# Working out the share of N replaced by P needed for a given lattice parameter b in Zr3HfN4 (Cmmm)

What we set out to find was the share of N replaced by P that brought the lattice parameter b of Zr3HfN4 (Cmmm) to 9.48 Å within 0.02 Å, using PBEsol calculations in VASP. Only the settings 0, 6.25, 12.5 and 25 % are admissible for the calculations.

Our first try was at 0 %, which came out at 9.08 Å.

That first run, at the outermost setting, gave a value that was too low. Nothing lay past it, so we went the other way to 6.25 %, and the result was 9.18 Å.

We drew a straight line through the last two points, which hit the target near 25.0 %. We ran at 25 %, the closest setting we had, and got 9.48 Å.

So we had hit the target within the tolerance and stopped.